The search covers 13 crystals of space group P3m1 that contain silver, with a density of 7.069 g/cm³, within 0.200 g/cm³, as the aim. One candidate at a time is calculated with EAM in LAMMPS 22 Jul 2025.

The table gives the known mean atomic mass of each candidate.

```
candidate     mean atomic mass (u)
Co3CuAg2                        76
CuAgPt                         122
CoCuAgPd                        84
AgPd                           107
Al2Cu2Ag2Au3                   110
Co2NiAg                         71
Al3CuAg                         50
Co5CuAg2                        72
AlCuAg2                         77
Ni3CuAg2                        76
CoAg                            83
AlCoAg                          65
CoNi3Cu8Ag4                     73
```

Earlier results for crystals of space group P3m1 that contain silver show that those with a higher mean atomic mass mostly have a higher density. The choice of candidate follows this rule.

The first candidate is AgPd, with a density of 11.222 g/cm³. Too high. Moving to a lower mean atomic mass, the next candidate is Co5CuAg2 (72 u), which gives 9.220 g/cm³. Since the result is too high, Al3CuAg is taken next, with its lower mean atomic mass of 50 u. It gives 4.882 g/cm³. Drawn through the last two results, a straight line meets the target at a mean atomic mass of about 61 u. Nearest among those left is AlCoAg, at 65 u. It yields 7.183 g/cm³. This crystal is therefore the one sought, found after four runs.